Searching crystals that contain arsenic for a chosen estimated Vickers hardness

This example searches 10 crystals that contain arsenic for an estimated Vickers hardness of 5.25 GPa, within 0.10 GPa. Using the unnamed code with r2SCAN+D3(BJ)-ATM, we calculate the candidates one by one. Earlier calculations already give the mean nearest-neighbour distance of each candidate, as listed in the table below.

| candidate | structure | mean nearest-neighbour distance (Å) |
|---|---|---|
| Al2SbAs | P3m1 | 2.5162 |
| Al3Sb2As | P3m1 | 2.5636 |
| GaIn3As3P | Amm2 | 2.5024 |
| Al2In2SbAsP2 | Pmm2 | 2.4842 |
| In4SbAs3 | P-43m | 2.6704 |
| Ga2SbAs | P3m1 | 2.5051 |
| InAs | zinc blende | 2.6347 |
| Al3AsP2 | P3m1 | 2.3767 |
| AlGaAsP | I2_12_12_1 | 2.3837 |
| GaIn3SbAs3 | Amm2 | 2.6019 |

Since earlier results for crystals that contain arsenic show that a larger mean nearest-neighbour distance mostly goes with a lower estimated Vickers hardness, we can use the mean nearest-neighbour distance to guide the choice.

1. We begin with In4SbAs3. Its estimated Vickers hardness comes out as 3.90 GPa.
2. As the value falls short of the target, a crystal with a smaller mean nearest-neighbour distance is chosen next. This is Al3Sb2As, at 2.5636 Å, and the result is 5.26 GPa.

This matches the target within the tolerance, so this crystal is the one we were looking for.